Screening crystals that contain boron by formation energy

Among 13 crystals that contain boron, I want one whose formation energy is -0.3751 eV/atom, within 0.0300 eV/atom. I run rVV10 in the unnamed plane-wave code, one candidate after another.

Known volumes per atom of the candidates, from earlier calculations:

| candidate | structure | volume per atom (Å³) |
|---|---|---|
| AlB2Sb3 | Amm2 | 26.6 |
| GaB5PN5 | P3m1 | 10.3 |
| Cd3BN3 | P4/mmm | 14.0 |
| GaBPN | P-6m2 | 16.4 |
| Ga3B5P2N6 | P3m1 | 13.8 |
| B3PN2 | P6_3/mmc | 11.7 |
| Al3BN4 | P-6m2 | 12.5 |
| B2AsN | Imm2 | 13.9 |
| LiAuB2C2 | P-3m1 | 10.8 |
| AlBAs2 | Amm2 | 23.0 |
| AlGa2BP4 | Pmm2 | 22.6 |
| InB3As2N2 | Pmm2 | 15.3 |
| AlBP2 | P3m1 | 15.5 |

For crystals that contain boron, I know from earlier results that the formation energy is mostly higher when the volume per atom is larger. I pick candidates accordingly.

1. Cd3BN3 comes first. It gives 0.1244 eV/atom.
2. Too high. Moving to a smaller volume per atom, the next choice is LiAuB2C2 (10.8 Å³), which yields -0.0416 eV/atom.
3. That is above the target. Next is GaB5PN5, with a smaller volume per atom of 10.3 Å³. Result: -0.3950 eV/atom.

This is the crystal I was looking for.